# Finding the pressure that gives Nb (bcc) the wanted lattice parameter a

For Nb (bcc), we look for the pressure at which the lattice parameter a comes to 3.243 Å, allowing 0.004 Å either way. We use PBEsol in VASP 6.6.1 for each calculation. The available settings are 0, 5, 10 and 15 GPa, and runs can only be done at these values.

Our first run is at 15 GPa. It gives 3.194 Å. So far the value is too low. Here some physics helps: pressure usually shortens the lattice parameters. Following that, we try 10 GPa and get 3.217 Å. If we draw a straight line through the last two results, it hits the target at about 4.3 GPa. We run the nearest available setting, 5 GPa, and get 3.243 Å. That is close enough to the target of 3.243 Å, so the search stops here after three runs.